The share of As replaced by P is varied until the maximum zone-centre vibration frequency of AlGa3SbAs3 (Pmm2) equals 408 cm⁻¹ to within 3 cm⁻¹. Each run is a calculation with PET-OMat-S in UPET. Runs can be carried out at 0, 33.3, 66.7 and 100 % only.

The first run, at 0 %, gives 342 cm⁻¹. With the first run placed at the limit of the range and its value below the target, the choice of direction is fixed. The workflow proceeds to 66.7 %, for which the result is 386 cm⁻¹. The change was in the correct direction but insufficient. Continuing to 100 % gives 409 cm⁻¹. The deviation from 408 cm⁻¹ is within the tolerance. The search is therefore complete after three runs. By interpolation between the runs, exactly 408 cm⁻¹ corresponds to a setting of approximately 98.6 %.